### Finding the biaxial strain in the (0001) plane that gives Zr3Si3N8 (R3) a wanted in-plane stress

Question: at what biaxial strain in the (0001) plane is the in-plane stress of Zr3Si3N8 (R3) equal to -8.729 GPa, within 0.800 GPa? Method: PBEsol calculations with GPAW 26.7.0. Keep in mind that runs can be done at -2.4, -1.2, +1.2 and +2.4 % and nowhere in between.

The search begins at +2.4 %, which gives 6.286 GPa. The value is too high. Since more stretching needs more tensile stress, the next setting to try is +1.2 %, which gives 3.565 GPa. The result moved toward the target but did not reach it. Going further, to -2.4 %, gives -8.966 GPa. This is within the tolerance, so the search stops here. Between the runs, exactly -8.729 GPa would lie at about -2.33 %, by interpolation.